## Selecting one of the crystals that contain sodium by its Debye temperature

The problem is to find which of 11 crystals that contain sodium has a Debye temperature of 138.1 K, within 7.0 K. The Debye temperature is calculated with PET-MAD-S 1.6 in UPET 0.3.1, for one candidate at a time.

We have at our disposal the mean atomic mass of each candidate, listed in the table below.

| candidate | structure | mean atomic mass (u) |
|---|---|---|
| NaLiVBiO6 | R3 | 38.58 |
| NaAgCl2 | P4/mmm | 50.44 |
| Na2Bi2TeS3 | Cm | 85.97 |
| Na2Hf3Cl8 | R3m | 66.54 |
| Cs2NaScCl6 | Fm-3m | 54.65 |
| NaAgBr2 | P3m1 | 72.67 |
| NaAgF2 | P4/mmm | 42.21 |
| NaAuTe | P6_3/mmc | 115.85 |
| NaMgAs | P4/nmm | 40.74 |
| NaAgIBr | R3m | 84.42 |
| Na6BiP | P-6m2 | 47.24 |

Among crystals that contain sodium, a higher mean atomic mass has mostly gone together with a lower Debye temperature in earlier results. We use this tendency to choose among the candidates.

1. For Na2Bi2TeS3, the first candidate, the Debye temperature is found to be 223.2 K.
2. This is too high, so a crystal with a higher mean atomic mass is taken next: NaAuTe, with a mean atomic mass of 115.85 u. It gives 141.1 K.

The result matches the target of 138.1 K within the tolerance, so this is the crystal we were looking for.